Calculations with SevenNet-l3i5 in SevenNet 0.13.0 were made, one candidate at a time, to find which of 10 crystals of space group Fm-3m reached a Debye temperature of 378 K, within 20 K. The volume per atom of each candidate was already known from earlier calculations and is listed below.

| candidate | volume per atom (Å³) |
|---|---|
| TiRh7 | 14.285 |
| Sr2GePbO6 | 13.543 |
| K2NbSbO6 | 13.114 |
| Ca2MgTeO6 | 12.263 |
| Rb2WCl6 | 30.178 |
| LaLuAl2O6 | 10.531 |
| Ba2HfTiO6 | 13.955 |
| RbKCa2F6 | 18.233 |
| Ca3Ga | 30.010 |
| HfTiBr6 | 36.253 |

Among crystals of space group Fm-3m, earlier results had shown that a larger volume per atom was mostly accompanied by a lower Debye temperature. I used this to choose the next candidate.

The calculation for Sr2GePbO6, the first candidate, gave 438 K.

This was too high, so a crystal with a larger volume per atom was tried next: RbKCa2F6, with a volume per atom of 18.233 Å³. It gave 380 K.

With this result the crystal being looked for had been found, after two runs.